Goal: a formation energy of -0.139 eV/atom (tolerance 0.030 eV/atom) among 12 crystals that contain molybdenum. Method: PBEsol in VASP 6.6.1, one candidate per run. I start from the volume per atom of the candidates, which earlier calculations have already determined. The values are listed below.

| candidate | structure | volume per atom (Å³) |
|---|---|---|
| TaWMo2P4 | Pmm2 | 14.5 |
| TiCo2Mo | Cmmm | 12.5 |
| MoSi2 | I4/mmm | 13.3 |
| TiMo | P2_1/m | 15.5 |
| NiCuPtMo9 | P4mm | 14.5 |
| YInMoGeS8 | I-4m2 | 23.9 |
| AlPtMo6 | Pm-3 | 15.1 |
| NbMo3C2N2 | Pmm2 | 10.2 |
| Ta3MoC2 | P3m1 | 13.3 |
| CoRuMo4 | R-3m | 15.9 |
| TiNbMo2 | Imm2 | 15.9 |
| ZrMoCN | R3m | 11.1 |

Earlier results for crystals that contain molybdenum link the two properties: a larger volume per atom mostly means a higher formation energy. I pick the candidate accordingly.

Starting candidate: ZrMoCN, result -0.849 eV/atom.

To bring the value up, I picked CoRuMo4, with a larger volume per atom (15.9 Å³), and got 0.712 eV/atom.

The result is above the target. Next came TiCo2Mo, with a smaller volume per atom of 12.5 Å³, which gave -0.142 eV/atom.

This is the crystal the search was meant to find, and no further candidates need checking.